Candidates: 10 films that contain phosphorus. Target ionisation energy: 4.60 eV, within 0.03 eV. Method: r2SCAN in GPAW, one candidate at a time. The geometries are PBEsol-relaxed. The table lists the band gap for each candidate. The values come from earlier calculations.

```
candidate        crystal structure                   film  band gap (eV)
AlGaSbP(11-20)                P3m1                  4.1 Å           1.84
Al2GaIn2P5(010)                 Cm                  4.0 Å           2.27
Al2Ga3AsP4(010)                 Cm                  7.8 Å           1.52
Al3AsP2(11-20)                P3m1                  9.8 Å           1.20
AlGaBP3(010)                  Imm2                  3.6 Å           1.55
YInP2(110)                       –  8 Å, Y at the surface           0.81
BP(10-10)                 wurtzite                  5.5 Å           1.13
In2SbP(11-20)                  R3m                  8.8 Å           1.24
AlGaInP3(11-20)               P3m1                  4.0 Å           2.28
Al2AsP(11-20)                  R3m                  9.9 Å           1.15
```

Earlier results for films that contain phosphorus show a trend. Those with a larger band gap mostly have a higher ionisation energy. This guides the choice. Candidate one is Al2Ga3AsP4(010). Result: 5.72 eV. The result is too high. Next is YInP2(110), with a smaller band gap (0.81 eV). It gives 4.58 eV. This crystal meets the target of 4.60 eV. The search stops.